# Target mean nearest-neighbour distance of HfN (rock salt): scan in share of N replaced by C

Target: mean nearest-neighbour distance of HfN (rock salt) equal to 2.277 Å (tolerance 0.003 Å). Varied: share of N replaced by C. Method: PBE, GPAW. Calculations are available only at 0, 25, 50, 75 and 100 %.

At 25 %, the first calculation yields 2.288 Å. The value is above the target, and the direction of change is not yet known. A second run at 75 % gives 2.315 Å. The last two runs, joined by a straight line, give an estimate of 5 %. At 0 %, the nearest setting available, the result is 2.275 Å. The result matches 2.277 Å within the tolerance. The search ends after three runs.